## Screening crystals that contain strontium by maximum zone-centre phonon frequency without LO shift

Among 9 crystals that contain strontium, one with a maximum zone-centre phonon frequency without LO shift of 258 cm⁻¹ within 20 cm⁻¹ is the goal. We compute the maximum zone-centre phonon frequency without LO shift candidate by candidate with MACE-MPA-0 in MACE.

Earlier calculations supply the bulk modulus for all candidates, and the table below lists them.

| candidate | bulk modulus (GPa) |
|---|---|
| Sr3NbRu2O9 (Cmmm) | 154.30 |
| Ba2SrHf3O9 (P4/mmm) | 160.87 |
| Sr4Sb2O (I4/mmm) | 41.16 |
| Sr4NbRhO8 (C2/m) | 117.37 |
| SrNbSeO2 (P4/mmm) | 100.11 |
| BaSrHfRuO6 (F-43m) | 167.07 |
| SrCaO2 (R-3m) | 92.44 |
| SrCaSn2O6 (Pmm2) | 129.86 |
| SrMnSi2 (I4/mmm) | 63.78 |

The search draws on a trend among crystals that contain strontium: in earlier results, those with a higher bulk modulus mostly show a higher maximum zone-centre phonon frequency without LO shift. A calculation for SrCaO2, the first candidate, yields 429 cm⁻¹. Too high, so we pick a crystal with a lower bulk modulus. The choice is SrMnSi2, at 63.78 GPa, which gives 319 cm⁻¹. A linear estimate calls for a bulk modulus of about 47.89 GPa. The nearest candidate still untried is Sr4Sb2O, at 41.16 GPa, and its result is 258 cm⁻¹. The search therefore ends with this crystal, after three runs.